It is to be determined at which pressure a Drude plasma energy of 3.365 eV ± 0.010 eV is obtained for NbN (NiAs type). PBE calculations are run in Quantum ESPRESSO 7.5 for this. Only the settings 0, 5, 10, 15 and 20 GPa can be used for the runs.

At 0 GPa, a value of 3.299 eV is found in the first run.

Too low a value was returned by the first run, made at an extreme setting. This left settings on a single side, of which 5 GPa was taken next. It gave 3.364 eV. With 3.364 eV at 5 GPa, the target is reached. The search took two runs.